One of 10 films that contain lead with an ionisation energy of 4.941 eV, within a tolerance of 0.040 eV, is sought. The candidates are calculated in turn with PBE, using VASP 6.6.1. For each candidate, the mean nearest-neighbour distance has already been calculated. The values are given below.

| candidate | crystal structure | film | mean nearest-neighbour distance (Å) |
|---|---|---|---|
| MgPbO2(100) | P4/nmm | 9.6 Å | 2.1027 |
| Pb4SeS3(10-10) | R-3m | 6.2 Å | 2.7362 |
| Ba2PbO4(001) | I4/mmm | 20.1 Å | 2.3288 |
| PbS(001) | rock salt | 14.7 Å | 2.8597 |
| Pb2SeS(11-20) | R-3m | 8.6 Å | 2.7921 |
| MgBe2Pb2S5(100) | C2/m | 6.4 Å | 2.3001 |
| PbSe(110) | rock salt | 10.9 Å | 2.9875 |
| PbCO3(010) | Pnma | 5.2 Å | 1.5131 |
| TiSnPb2O6(010) | Amm2 | 16.0 Å | 2.0386 |
| Pb3TeSeS(11-20) | P3m1 | 4.4 Å | 2.8262 |

Earlier results for films that contain lead show that those with a larger mean nearest-neighbour distance mostly have a lower ionisation energy. This is used to guide the choice of candidates. The search begins with Ba2PbO4(001), and its ionisation energy is found to be 3.983 eV. This result is too low, so a crystal with a smaller mean nearest-neighbour distance is taken next: PbCO3(010), with a mean nearest-neighbour distance of 1.5131 Å. It gives 6.587 eV. A linear estimate from the last two results puts the target at a mean nearest-neighbour distance of about 2.0287 Å. The closest remaining candidate is TiSnPb2O6(010) (2.0386 Å), for which 5.291 eV is obtained. A straight line through the last two results places the target at a mean nearest-neighbour distance of about 2.1805 Å. Of the candidates left, MgPbO2(100) comes nearest, with 2.1027 Å, and it gives 4.955 eV. The target of 4.941 eV is met within the tolerance, and the search among the crystals ends here.